For ScTaSbP (P-6m2), the strain along [1-100] under uniaxial stress is sought at which the mean nearest-neighbour distance comes to 2.6085 Å within 0.0007 Å. The runs use PET-OMat-S in UPET. Calculations are available only at the following settings: -2.4, -1.2, 0, +1.2 and +2.4 %.

The search begins at +1.2 %, with a result of 2.6217 Å. It is known that stretching a crystal usually moves its atoms apart. As the value is too high, the search moves to −1.2 % and obtains 2.6145 Å.

A linear estimate from the last two runs points to about −3.2 %. The closest setting available is −2.4 %, which gives 2.6090 Å. The target of 2.6085 Å is thus met within the tolerance, and the search stops here.

The runs described above are listed below in the order in which they were made.

| strain (%) | mean nearest-neighbour distance (Å) |
|---|---|
| 1.2 | 2.6217 |
| −1.2 | 2.6145 |
| −2.4 | 2.6090 |